Picking one of the crystals of space group C2 by its density

The task is to find, among 9 crystals of space group C2, a crystal whose density is 3.0 g/cm³ within 0.1 g/cm³. The calculations use r2SCAN in VASP. They are done one candidate at a time.

Each candidate's mean atomic mass is known in advance, as follows:

```
candidate    mean atomic mass (u)
Si3SnO8                     27.58
Zr2Si3Ge                    56.56
Pd7PtMo4                   110.32
Ga2In3As5                   85.85
HfSnSe2S2                   86.54
Sn2TeS3                     76.87
Ni4WMo3Se16                 82.08
Zn4SiGe3As8                 69.18
GaIn3Cd2S8                  63.96
```

Among crystals of space group C2, a higher mean atomic mass mostly goes with a higher density. Earlier results show this. It guides which candidate to try next.

First candidate: GaIn3Cd2S8, with a density of 4.2 g/cm³. Too high. The next choice is Zr2Si3Ge, whose mean atomic mass is lower, at 56.56 u. Its result is 5.5 g/cm³. The result for Zr2Si3Ge moved away from the target, against the rule of thumb. So the mean atomic mass is not all that counts. The search continues. We are above the target. We pick a crystal with a lower mean atomic mass. That is Si3SnO8, with 27.58 u, and it gives 3.0 g/cm³. The target was 3.0 g/cm³. This crystal meets it, so the search stops here.